Search over biaxial strain in the (0001) plane for a target minimum direct gap of Na3I2Cl (P-3m1)

The task was to determine at which biaxial strain in the (0001) plane Na3I2Cl (P-3m1) has a minimum direct gap of 4.126 eV to within 0.007 eV. I answered it with HSE06@PBE runs in GPAW 26.7.0. Before these calculations, I relaxed all structures with PBE. I can only run calculations at the following settings: -1.5, 0, +1.5 and +3 %.

I began with a run at 0 %, which gave 4.184 eV. The value is above the target. To find the direction, I tried +1.5 %, which gave 4.232 eV. From a straight line through the last two runs I expected the target near −1.8 %. The run at −1.5 %, the nearest setting, gave 4.124 eV. The result lies within the tolerance of the target, so no further runs are needed.

I summarize the runs in the table that follows, keeping the order in which they were run.

\begin{tabular}{lr}
\hline
strain (\%) & minimum direct gap (eV) \\
\hline
0 & 4.184 \\
1.5 & 4.232 \\
-1.5 & 4.124 \\
\hline
\end{tabular}